Out of 10 nitrogen vacancies, the aim was to find one with a defect formation energy of 2.84 eV, allowing 0.04 eV. Candidates were calculated one after another with PET-MAD-S 1.6 in UPET 0.3.1.

From earlier calculations, the outward shift of the neighbours was available for all candidates, as shown here.

\begin{tabular}{lrrr}
\hline
candidate & crystal structure & defect & mean outward shift of neighbours (Å) \\
\hline
TiWN2 & P-3m1 & N vacancy, cell of 35 atoms & 0.0 \\
HfTi2N3 & P-3m1 & N vacancy (next to 6 Ti), cell of 23 atoms & 0.1 \\
Hf2TiN3 & I4/mmm & N vacancy (next to 5 Hf and 1 Ti), cell of 29 atoms & 0.0 \\
WMo3N4 & P-6m2 & N vacancy (next to 6 Mo), cell of 31 atoms & -0.1 \\
Zr4CN3 & Pm-3m & N vacancy, cell of 31 atoms & 0.0 \\
ZrHfTiN3 & P3m1 & N vacancy (next to 3 Hf and 3 Ti), cell of 23 atoms & 0.0 \\
Ta2Mo2CN3 & P3m1 & N vacancy (site 2 of 3), cell of 31 atoms & -0.1 \\
TiNb3C2N2 & P-6m2 & N vacancy, cell of 31 atoms & 0.0 \\
Zr2CN & R-3m & N vacancy, cell of 27 atoms & 0.1 \\
ZrHf2NbN4 & Cmmm & N vacancy (next to 4 Hf, 1 Nb and 1 Zr), cell of 31 atoms & 0.0 \\
\hline
\end{tabular}

Earlier data on nitrogen vacancies showed a larger outward shift of the neighbours mostly paired with a higher defect formation energy. The next candidate was chosen with this in mind.

The search started with the N vacancy in WMo3N4. Its defect formation energy was 1.47 eV. The last value fell short of the target, so the N vacancy in HfTi2N3, with its larger outward shift of the neighbours of 0.1 Å, was calculated next, giving 2.88 eV. The value was close enough to 2.84 eV, and the search stopped with this crystal.